**Finding a wanted transverse speed of sound among crystals of space group Pa-3**

Which of 10 crystals of space group Pa-3 has a transverse speed of sound of 4.9 km/s, within 0.1 km/s? Each candidate is calculated in turn. The calculations use PET-MAD-S 1.6 in UPET.

The table below gives the known mean atomic mass of each candidate.

```json
[
  {"candidate": "GaP", "mean atomic mass (u)": 50.3},
  {"candidate": "PdP2", "mean atomic mass (u)": 56.1},
  {"candidate": "PtP2", "mean atomic mass (u)": 85.7},
  {"candidate": "NiTe2", "mean atomic mass (u)": 104.6},
  {"candidate": "FeS2", "mean atomic mass (u)": 40.0},
  {"candidate": "RuS2", "mean atomic mass (u)": 55.1},
  {"candidate": "PdTe2", "mean atomic mass (u)": 120.5},
  {"candidate": "OsS2", "mean atomic mass (u)": 84.8},
  {"candidate": "WAs2", "mean atomic mass (u)": 111.2},
  {"candidate": "PtTe2", "mean atomic mass (u)": 150.1}
]
```

Earlier results for crystals of space group Pa-3 show a trend. Those with a higher mean atomic mass mostly have a lower transverse speed of sound. This guides the choice. The rule applies only to crystals of space group Pa-3. A first calculation for NiTe2 gives 2.1 km/s. Too low. The next pick is FeS2, whose mean atomic mass is lower, at 40.0 u. The result is 4.9 km/s. That is the crystal looked for. No further candidates are needed.